Finding a crystal with a given minimum direct gap among crystals that contain scandium

Here we search for a minimum direct gap of 4.0 eV, within 0.2 eV, among 15 crystals that contain scandium. Candidates are calculated one at a time with SCAN in VASP 6.6.1. From earlier calculations we already know the formation energy of every candidate. Here they are:

\begin{tabular}{lr}
\hline
candidate & formation energy (eV/atom) \\
\hline
LaMgScO4 (I4mm) & -3.3436 \\
NaScF4 (R-3m) & -3.8460 \\
ScH2F (P4/mmm) & -1.6044 \\
Y2Sc5AlN8 (C222) & -1.9449 \\
LuScAl2Se6 (P2\_1/c) & -1.2992 \\
La2ScAlO6 (R-3) & -3.8156 \\
ScAlGaN3 (I4mm) & -1.2076 \\
Y2Sc5GaN8 (C222) & -1.8171 \\
ScGaN2 (P-4m2) & -1.1640 \\
LaScF6 (P2/m) & -4.2253 \\
ScAuSe2 (R-3m) & -1.1669 \\
YSc2AlO6 (P-6m2) & -3.5822 \\
Sc2AlBiO6 (P-6m2) & -2.8000 \\
ScIn5N6 (P31m) & -0.3977 \\
LaScO3 (P3m1) & -3.7033 \\
\hline
\end{tabular}

Earlier results tell us something useful here: among crystals that contain scandium, the minimum direct gap is mostly smaller when the formation energy is higher. The choice of candidates follows this trend.

We start with LaMgScO4. Its minimum direct gap is 3.4 eV. That is too low, so the next candidate should have a lower formation energy: LaScO3, with -3.7033 eV/atom. It gives 4.2 eV. This lies within the tolerance of the target, so we have found our crystal.